Density of SbSeI (Pnma) as a function of share of Se replaced by S

The question is which share of Se replaced by S gives SbSeI (Pnma) a density of 5.57 g/cm³, allowing 0.03 g/cm³. It is settled by PET-MAD-S 1.6+D3(BJ) calculations in UPET 0.3.1. Of all possible settings, only 0, 25, 50, 75 and 100 % are covered by calculations.

At 100 %, the starting point, the result is 5.18 g/cm³. Too low a value at the very first setting, which lies at one end of the range, leaves settings on one side only. Of these, 75 % is tried next and gives 5.31 g/cm³. Drawing a straight line through the two latest results puts the target near 25 %. At 25 %, the nearest setting, the result is 5.56 g/cm³. Here the result is close enough to 5.57 g/cm³ to fall within the tolerance, which ends the search.